Using UPET with PET-OMAD-S, we calculate the shear modulus of 13 crystals of space group I4mm one at a time until one comes within 2.0 GPa of 58.9 GPa. From earlier calculations, we have the following values of mean nearest-neighbour distance for the candidates.

```
candidate   mean nearest-neighbour distance (Å)
CuAgAu                                    2.672
SrAgGe3                                   2.741
Pt6BiSb                                   2.778
La2Sc2SiSn                                2.999
Cu2AuPdSn2                                2.649
SrAuGe3                                   2.722
K4Mg4SbP3                                 2.909
HfTi3Ge2                                  2.664
AlCuRu                                    2.532
Zr2VCN2                                   2.123
Ba4BiSb                                   3.548
TiAlCu                                    2.589
SrCuGe3                                   2.611
```

Among crystals of space group I4mm, earlier results indicate that the mean nearest-neighbour distance and the shear modulus tend to move in opposite directions. This is used to guide the choice. The search opens with La2Sc2SiSn, and its shear modulus is 24.6 GPa. Too low, so a smaller mean nearest-neighbour distance is called for. The next choice is CuAgAu, at 2.672 Å, and it yields 39.2 GPa. From a linear estimate based on the last two results, the target lies at a mean nearest-neighbour distance of about 2.231 Å. Among those left, Zr2VCN2 is nearest (2.123 Å) and gives 140.3 GPa. A linear estimate through the two most recent results gives a mean nearest-neighbour distance of about 2.565 Å. Of the candidates still available, TiAlCu lies nearest at 2.589 Å, and its result is 58.8 GPa. This crystal fits the target of 58.9 GPa, which ends the search.